Ba2HfTiO6 (Fm-3m): setting the mean nearest-neighbour distance by biaxial strain in the (001) plane

At which biaxial strain in the (001) plane does Ba2HfTiO6 (Fm-3m) reach a mean nearest-neighbour distance of 2.153 Å, to within 0.002 Å? This is settled by PET-OMAD-S calculations run in UPET. Of all possible settings, only -3, -2, -1 and 0 % can be used in a run.

Starting point 0 % yields 2.169 Å.

With the value too high and the fact that stretching a crystal usually moves its atoms apart, -1 % is the next setting to run. It yields 2.153 Å.

That is within tolerance, so the search stops here.